The electron affinity of films with (11-20) faces that contain oxygen and the search for a target value

We search 9 films with (11-20) faces that contain oxygen for an electron affinity of 4.9 eV, within 0.1 eV, and calculate the electron affinity for one candidate at a time with PBE in CP2K. We first relax all structures with PBEsol and then carry out the calculations on them.

From earlier calculations, I already know the band gap of every candidate:

| candidate | crystal structure | film | band gap (eV) |
|---|---|---|---|
| ScAlMgO4(11-20) | R3m | 6.5 Å | 3.7 |
| Sc2TeSeO(11-20) | R3m | 5.5 Å | 1.4 |
| TiZnO3(11-20) | R-3 | 7.6 Å | 3.0 |
| Mg3Zn5Sn2O10(11-20) | – | 8 Å, Sn at the surface | 1.9 |
| CdAs2O6(11-20) | P-31m | 9.8 Å | 1.5 |
| CaHfO2F2(11-20) | R3m | 5.5 Å | 4.6 |
| Mg3Zn5Ni2O10(11-20) | – | 8 Å, Ni at the surface | 0.3 |
| ZnCdO2(11-20) | R3m | 10.1 Å | 0.7 |
| Li2TaNbO6(11-20) | R-3 | 7.7 Å | 2.8 |

To choose the next candidate, I rely on earlier results for films with (11-20) faces that contain oxygen: those with a larger band gap mostly have a smaller electron affinity.

We begin the search with ScAlMgO4(11-20). Its electron affinity comes out as 2.0 eV. Since the last value is too low, the next candidate is ZnCdO2(11-20), with a smaller band gap of 0.7 eV. We obtain 5.0 eV. That is close enough to 4.9 eV, and the search ends with this crystal.